Among 12 crystals of two elements, the search looks for a Young's modulus of 114.9 GPa, within 8.0 GPa. Each candidate is calculated in turn with PET-OMat-S in UPET 0.3.1. For each candidate, the mean nearest-neighbour distance from earlier calculations is as follows.

```
candidate          mean nearest-neighbour distance (Å)
CuI (zinc blende)                               2.6248
Co3Rh (R-3m)                                    2.5006
NaAs (P4/mmm)                                   2.9982
CaGe2 (CdI2 type)                               2.7260
WN (NiAs type)                                  2.2006
Co2As (Pnma)                                    2.3122
Co9Mo (P-6m2)                                   2.4697
Pd3Pt5 (I4/mmm)                                 2.7936
ThBi (CsCl type)                                3.4156
Ge9C (Imm2)                                     2.3018
Au4Pd (C2/m)                                    2.8645
Co5Pt (P2/m)                                    2.4882
```

Earlier results for crystals of two elements show that those with a larger mean nearest-neighbour distance mostly have a lower Young's modulus. This guides the choice here.

1. NaAs is run first and yields 70.4 GPa.
2. Too low. Next comes Au4Pd, with a smaller mean nearest-neighbour distance of 2.8645 Å, giving 58.6 GPa.
3. The rule of thumb fails for Au4Pd, whose result moved off target. Since mean nearest-neighbour distance is not all that counts, more candidates follow. To bring the value up, CuI follows, whose mean nearest-neighbour distance of 2.6248 Å is smaller. Result: 32.7 GPa.
4. For CuI, the result moved away from the target. Mean nearest-neighbour distance does not tell the whole story, so the search continues. To bring the value up, Co2As follows, whose mean nearest-neighbour distance of 2.3122 Å is smaller. Result: 120.9 GPa.

That matches the target of 114.9 GPa, so this is the crystal sought. The search ends after four runs.